Elastic constant C33 across crystals that contain tungsten

Among 9 crystals that contain tungsten, I searched for one with an elastic constant C33 of 567 GPa, within 10 GPa. The calculations used PET-OMat-S in UPET 0.3.1, one candidate per run.

The formation energy of every candidate is already known from earlier calculations. I have listed them below.

```
candidate  structure  formation energy (eV/atom)
NbWC            P3m1                       −0.30
Hf2WC3        I4/mmm                       −0.60
VW2N3            P-6                       −0.52
CoNiW4          R-3m                        0.72
TiAl2W        I4/mmm                       −0.22
W3Mo4            R3m                        0.39
NbCrWSi6        I4mm                       −0.36
TaW2N3           R32                       −0.57
CoWAs         P4/nmm                        0.11
```

Earlier results tell us something about crystals that contain tungsten. When the formation energy is higher, the elastic constant C33 is mostly lower. I relied on that.

The search began with CoWAs. That gives 354 GPa. That is too low. So the next candidate has a lower formation energy: TaW2N3, at −0.57 eV/atom. It gives 569 GPa. So this is the crystal that meets 567 GPa.